At which biaxial strain in the (0001) plane does the maximum zone-centre phonon frequency without LO shift of SiC (P-6m2) reach 913 cm⁻¹, within 7 cm⁻¹? I answered this with rev-vdW-DF2 calculations in Quantum ESPRESSO. The only settings available for runs are 0, +1.2, +2.4 and +3.6 %.

First run: 0 %, result 999 cm⁻¹.

The next run uses +1.2 % and gives 954 cm⁻¹. I chose it because the first run, made at the extreme setting, gave a result that was too high, so only settings on one side were left.

A straight line through the last two runs reaches the target at about +2.3 %. The nearest setting available is +2.4 %, which gives 910 cm⁻¹.

That is close enough to 913 cm⁻¹, so I ended the search here.